Exercise: find the strain along [1-100] under uniaxial stress for which the mean nearest-neighbour distance of Mg2GaNi3 (R-3m) equals 2.5361 Å to within 0.0010 Å. We use SevenNet-l3i5, as implemented in SevenNet. Only the settings 0, +1.5, +3 and +4.5 % are available for the calculations.

The first run is at +1.5 %. It gives 2.5431 Å. We are above the target. To find the direction, we make a second run at +3 %. It yields 2.5367 Å. The tolerance is met. The search took two runs.